To find the strain along [010] under uniaxial stress at which NaLaZn2Ag2 (Cm) has a volume per atom of 21.70 Å³ (within 0.01 Å³), I did a series of PET-MAD-S 1.6 runs with UPET. The calculations can only be run at -1.6, -0.8, 0, +0.8 and +1.6 %.

A first calculation at 0 % came out at 21.63 Å³. Because stretching a crystal usually gives it more volume, a value that is too low tells you which side of the range to search. I therefore went to +1.6 % and got 21.77 Å³. Fitting a straight line to the last two runs points to about +0.80 %. The run at +0.8 %, as close to that as the settings allow, gave 21.70 Å³. That falls within the tolerance, so no further runs were needed.

I've listed every run below in the order it was carried out.

```
strain (%)  volume per atom (Å³)
0                          21.63
1.6                        21.77
0.8                        21.70
```